At which biaxial strain in the (0001) plane does the mean nearest-neighbour distance of NaNbN2 (R-3m) reach 2.218 Å, to within 0.002 Å? Calculations with PBEsol in VASP 6.6.1 answer this. The available settings are 0, +1, +2 and +3 %, and no others.

First run at 0 %: the result is 2.197 Å. The value so far is too low. Since stretching a crystal usually moves its atoms apart, the next setting is +2 %, on the side this points to. It gives 2.218 Å. That meets the target of 2.218 Å within the tolerance, so no further runs are needed.